The question here is which of 13 crystals of space group Pnc2 has a density of 4.3 g/cm³, within 0.1 g/cm³. The density is calculated one candidate at a time with PET-OMat-S in UPET 0.3.1. For all candidates, the mean atomic mass is known in advance. The values are as follows.

| candidate | mean atomic mass (u) |
|---|---|
| TaAlO4 | 45.32 |
| VWO4 | 49.80 |
| ScTaO4 | 48.32 |
| TaVO4 | 49.31 |
| ZrSnO4 | 45.66 |
| TiSnO4 | 38.43 |
| ZrTiO4 | 33.85 |
| ZnWSe4 | 94.18 |
| HfSnO4 | 60.20 |
| HfTiO4 | 48.39 |
| TiTaO4 | 48.80 |
| TiVO4 | 27.13 |
| VSnO4 | 38.94 |

The choice of candidates is guided by earlier results for crystals of space group Pnc2, in which a higher mean atomic mass mostly came with a higher density. The first candidate is ZrTiO4, and its density comes out as 4.8 g/cm³. To bring the value down, we go to a lower mean atomic mass. The candidate TiVO4, at 27.13 u, gives 4.3 g/cm³. Since this is within the tolerance of the target, no further crystals need to be examined.